The aim here is to find the share of Si replaced by Ge that gives SiC (wurtzite) a lattice parameter c of 5.1707 Å, within 0.0100 Å. All runs use PBEsol, in Quantum ESPRESSO 7.5. Values can be obtained at 0, 16.7, 50, 83.3 and 100 %, but not in between.

The first run, at 83.3 %, gives 5.2570 Å. The value is too high. The direction is not yet known. A second run at 50 % gives 5.1750 Å. The result is close enough to the target. The search took two runs.